This search seeks the pressure at which the maximum zone-centre phonon frequency without LO shift of CuAu (P4/mmm) equals 221.3 cm⁻¹ within 2.0 cm⁻¹, computed with PBEsol in VASP. Calculations are available only at 0, 3, 6, 9 and 12 GPa.

We begin at 0 GPa and obtain 204.2 cm⁻¹.
Since the first run used an end setting and fell short, the remaining candidates lie on one side only. The next run, at 3 GPa, gives 213.1 cm⁻¹.
The last two results, joined by a straight line, meet the target near 5.8 GPa. At 6 GPa, the closest available setting, the value is 221.5 cm⁻¹.
This meets the target of 221.3 cm⁻¹ within tolerance, ending the search after three runs.